**Reaching a chosen volume per atom in CaMn2As2 (P-3m1) by adjusting the biaxial strain in the (0001) plane**

For CaMn2As2 (P-3m1), the biaxial strain in the (0001) plane giving a volume per atom of 20.24 Å³ within 0.06 Å³ is sought through PBE calculations in VASP 6.6.1. Within this study, simulations are restricted to -2, -1, 0, +1 and +2 %.

We start at 0 % and obtain 20.86 Å³.

The value so far is too high. Since stretching a crystal usually gives it more volume, the next run uses −2 % and gives 20.28 Å³. The result agrees with the target of 20.24 Å³ within the tolerance, and the search is complete.